Out of 12 films that contain indium, the goal is one with a surface energy of 0.56 J/m², within 0.05 J/m². Candidates are calculated one after another with MACE-MPA-0 in MACE. Earlier calculations give the following mean nearest-neighbour distances for the candidates:

```
candidate          crystal structure    film  mean nearest-neighbour distance (Å)
Al4InAs2P3(100)                 Imm2   6.0 Å                               2.3878
Ga3InN4(010)                      Cm   5.0 Å                               1.9209
AlGaIn2Sb4(11-20)               P3m1   8.9 Å                               2.7308
InAlN2(010)                   Pmc2_1  11.5 Å                               1.9584
AlInCdO4(11-20)                  R3m   8.3 Å                               1.9836
ScZnInO4(11-20)                  R3m   6.9 Å                               2.0085
ScIn3(111)                Cu3Au type   5.1 Å                               3.1184
In2Te2S(010)                      Cm   6.4 Å                               2.5753
InS(010)                        Pnnm  16.0 Å                               2.5472
Ga2InAs3(11-20)                 P3m1   6.3 Å                               2.4891
In4CoAu(11-20)                  R-3m   9.1 Å                               2.6611
InAs(001)                  rock salt  17.3 Å                               2.8244
```

For films that contain indium, previous results suggest that the mean nearest-neighbour distance and the surface energy tend to move in opposite directions. So a candidate with a larger mean nearest-neighbour distance is likely to have a lower surface energy.

I started with In4CoAu(11-20), which gives 0.73 J/m². To bring the value down, the next candidate needs a larger mean nearest-neighbour distance. That is InAs(001), with 2.8244 Å, which gives 0.26 J/m². A linear estimate from the last two results suggests a mean nearest-neighbour distance of about 2.7202 Å. Among those left, AlGaIn2Sb4(11-20) is closest with 2.7308 Å. Its result is 0.36 J/m². Result after three runs: no crystal found. What we computed and the rule behind the search both point to a mean nearest-neighbour distance between 2.6611 Å and 2.7308 Å for the crystal we are after. Every untried candidate falls outside that range. The closest was In4CoAu(11-20), at 0.73 J/m².